The Fermi velocity of TiN (rock salt) is to reach 7.243 ×10⁵ m/s, within 0.009 ×10⁵ m/s, by choice of the strain along [111] under uniaxial stress. Runs use PBEsol in the unnamed code. Calculations can be run at -0.75, 0, +0.75 and +1.5 % only.

A first run at 0 % yields 7.307 ×10⁵ m/s. The result lies above the target, and a single run gives no direction. The run at -0.75 % gives 7.311 ×10⁵ m/s. Moving the other way, to +1.5 %, gives 7.215 ×10⁵ m/s. Taking the last two runs as a straight line, the target falls at about +0.84 %. The closest setting available, +0.75 %, yields 7.261 ×10⁵ m/s. Between the neighbouring settings +0.75 % and +1.5 % the result passes 7.243 ×10⁵ m/s without either coming within the tolerance. The nearest result is 7.261 ×10⁵ m/s, for +0.75 %. A straight line between the two gives the target at about +1.04 %.